Dependence of the mean nearest-neighbour distance of HgSe (wurtzite) on the thickness of a film with (10-10) faces

For HgSe (wurtzite), the thickness of a film with (10-10) faces is varied until the calculated mean nearest-neighbour distance equals 2.6201 Å within 0.0020 Å. All runs use PBEsol in VASP. Calculations are available only at the settings 3.8, 7.5, 11.3 and 15.1 Å.

A first calculation at 7.5 Å gives a value of 2.5893 Å. A second point is needed, as the value is too low but one run cannot show which way to go. At 3.8 Å, the result is 2.5837 Å. Because the last step increased the distance to the target, the direction is reversed, and the run at 11.3 Å gives 2.6098 Å. The last step went in the right direction but not far enough, so the next run is made further on, at 15.1 Å. It gives 2.6210 Å. That result is within the tolerance, and the search is complete after four runs.

The following table summarizes every run in the order in which it was performed.

| thickness (Å) | mean nearest-neighbour distance (Å) |
|---|---|
| 7.5 | 2.5893 |
| 3.8 | 2.5837 |
| 11.3 | 2.6098 |
| 15.1 | 2.6210 |